# Which biaxial strain in the (001) plane gives ZnTe (zinc blende) the wanted mean nearest-neighbour distance

We look for the biaxial strain in the (001) plane that brings the mean nearest-neighbour distance of ZnTe (zinc blende) to 2.6477 Å (tolerance 0.0010 Å), calculating with r2SCAN in VASP. The calculations can be run at 0, +1, +2 and +3 % and at no other settings.

A first run at +1 % yields 2.6561 Å.
Stretching a crystal usually moves its atoms apart. With the value so far too high, the search continues at 0 %, which yields 2.6480 Å.
With this result inside the tolerance, the search is complete.